We looked for a maximum zone-centre phonon frequency without LO shift of 870 cm⁻¹, within 20 cm⁻¹, among 10 crystals of four elements. One candidate at a time was calculated with LDA in SIESTA. Earlier calculations provide the mean nearest-neighbour distance for every candidate. These values are given in the following table.

\begin{tabular}{lrr}
\hline
candidate & structure & mean nearest-neighbour distance (Å) \\
\hline
MgHg2AsP & P3m1 & 2.68 \\
AlGa2SbAs2 & I-4m2 & 2.49 \\
AlGaPN & P3m1 & 2.03 \\
K2ZnHgAs2 & P-6m2 & 2.84 \\
LiAl2AgTe4 & I-4 & 2.64 \\
ZnHgTeSe & R3m & 2.58 \\
Al4NiRhMo2 & R-3m & 2.55 \\
Al2Ga2SbN3 & Cm & 1.98 \\
SnPbSbH & Amm2 & 2.68 \\
MnHgTeSe & P3m1 & 2.58 \\
\hline
\end{tabular}

In earlier results for crystals of four elements, crystals whose mean nearest-neighbour distance is larger mostly have a lower maximum zone-centre phonon frequency without LO shift. We rely on this trend when selecting candidates. We started with MnHgTeSe, which gave 208 cm⁻¹. With the result below the target, we turned to AlGaPN, whose mean nearest-neighbour distance of 2.03 Å is smaller. It yielded 674 cm⁻¹. To raise the result, the next candidate needed a smaller mean nearest-neighbour distance. Al2Ga2SbN3, with 1.98 Å, gave 869 cm⁻¹. It is therefore the crystal that was looked for. The search required three runs.